## How the biaxial strain in the (001) plane controls the band gap of Ge2SiN4 (I-42d)

Our question concerns Ge2SiN4 (I-42d): what biaxial strain in the (001) plane brings its band gap to 2.75 eV, give or take 0.03 eV? To find out, we run LDA calculations in CP2K 2026.2. The structures entering these calculations come from an earlier relaxation with PBEsol. Keep in mind that runs are available only at -2, -1, 0, +1 and +2 %, so the answer has to be one of these values.

Our first run is at +1 %, and it comes out at 2.52 eV. That is below the target, but one point is not enough to know in which direction to move. A second run at 0 % gives 2.67 eV. Fitting a straight line through the last two runs, we expect the target at about -0.5 %, so the next run is at -1 %, the nearest possible setting. It gives 2.82 eV. At this point the search stops without success: the settings -1 % and 0 % are adjacent, their results bracket the target of 2.75 eV, and both lie outside the tolerance. The nearest result belongs to -1 % and is 2.82 eV. A straight line through the two points crosses the target near -0.5 %.